## Finding the share of Si replaced by Ge that gives SiPbC2 (P3m1) the wanted lattice parameter a

I want to know at which share of Si replaced by Ge the lattice parameter a of SiPbC2 (P3m1) comes to 3.4396 Å, within 0.0050 Å. To find out, I run PBE calculations in the unnamed code. I can only run the calculation at the following settings: 0, 33.3, 66.7 and 100 %.

I begin at 0 %, which gives 3.4068 Å. Since I began at an extreme setting and the value was too low, every remaining candidate lies on one side of it. I therefore move to 33.3 % and obtain 3.4388 Å. This is within the tolerance, so the search ends here.